Na2HgGeO4 (Pmm2), volume per atom. Want 11.69 Å³, within 0.02 Å³. Will scan pressure. SevenNet-0+D3(BJ) calculations in SevenNet. The available settings are 0, 1.5, 3 and 4.5 GPa. Nothing in between can be run.

At 0 GPa the value is 12.04 Å³.

So far the value is too high. We know that pressure lowers the volume per atom. That points to 3 GPa, which gives 11.70 Å³.

The result is within the tolerance. The search is finished after two runs.